A search is made among 11 crystals of four elements for a band gap of 3.74 eV, within 0.20 eV. One candidate at a time is calculated, with HSE06 in the unnamed code.

The candidates and their formation energy, taken from earlier calculations:

| candidate | formation energy (eV/atom) |
|---|---|
| In6Sb3PN2 (Cm) | 0.1988 |
| Zn2Sn2SbP3 (C2) | -0.1954 |
| Mg2ZnCdO4 (P3m1) | -1.9630 |
| TaNb3CN3 (P3m1) | -0.5920 |
| In6Bi2Sb3P (Cm) | -0.1533 |
| La2ScInO6 (C2/m) | -3.1210 |
| ThZrTiO6 (Cm) | -3.5812 |
| Sc4AlInN6 (Cmmm) | -1.4788 |
| Si3GeSn2N8 (Cc) | -0.4612 |
| Ba2LaRuO6 (R-3) | -2.4648 |
| SrSc2HfO6 (P4/mmm) | -2.9590 |

The choice was guided by earlier results for crystals of four elements: where the formation energy is higher, the band gap is mostly smaller.

First candidate: Sc4AlInN6. Result: 1.44 eV. The value lies below the target. A lower formation energy is therefore sought, and La2ScInO6, at -3.1210 eV/atom, gives 5.74 eV. A straight line through the last two points meets the target at a formation energy of about -2.3572 eV/atom. Ba2LaRuO6 is taken as nearest, at -2.4648 eV/atom, and gives 2.23 eV. A linear estimate from the last two results places the target near a formation energy of -2.7471 eV/atom. The closest remaining candidate, SrSc2HfO6 at -2.9590 eV/atom, gives 2.97 eV. The search is closed with no result. The results and the guiding rule place the formation energy of the wanted crystal between -3.1210 eV/atom and -2.9590 eV/atom. None of the candidates not yet tried has a formation energy in that range. The closest was SrSc2HfO6, with 2.97 eV.